### Finding the pressure that gives PdS (P4_2/m) the wanted mean nearest-neighbour distance

Our question is this: which pressure brings the mean nearest-neighbour distance of PdS (P4_2/m) to 2.3218 Å, to within 0.0030 Å? To find out, we run calculations with r2SCAN in GPAW. The available settings are 0, 3, 6 and 12 GPa, and runs can only be done at these values.

Our first run is at 0 GPa. It gives 2.3366 Å.

Our result is too high, so we need to move the setting. We know that pressure usually brings the atoms closer together. That points us to 6 GPa, which gives 2.3088 Å.

If we draw a straight line through the last two results, it hits the target at about 3.2 GPa. We run the nearest available setting, 3 GPa, and get 2.3220 Å.

We have hit the target of 2.3218 Å closely enough, so no more runs are needed. In total the search took three runs.